# The mean nearest-neighbour distance of Ga2TeS2 (I4_1md) as a function of share of Ga replaced by Al

The question is at which share of Ga replaced by Al the mean nearest-neighbour distance of Ga2TeS2 (I4_1md) reaches 2.3594 Å, within 0.0010 Å. Calculations with PBEsol in SIESTA answer it. Calculations are available only at 0, 25, 50, 75 and 100 %, so the answer must be chosen from these settings.

At 50 %, the starting point, the result is 2.3560 Å. This is too low, and one run does not show which way to go, so a second run follows at 0 %. It gives 2.3659 Å.

A linear estimate from the last two results puts the target at about 33 %, so the run is made at 25 %, the closest setting available, and gives 2.3613 Å. The search ends without a match. Neighbouring settings 25 % and 50 % give results on either side of 2.3594 Å, neither within the tolerance. Of the two, 25 % comes closest with 2.3613 Å. Interpolating linearly between them gives about 34 % for the target.

The table below lists all runs described above, in the order in which they were performed.

\begin{tabular}{lr}
\hline
share replaced (\%) & mean nearest-neighbour distance (Å) \\
\hline
50 & 2.3560 \\
0 & 2.3659 \\
25 & 2.3613 \\
\hline
\end{tabular}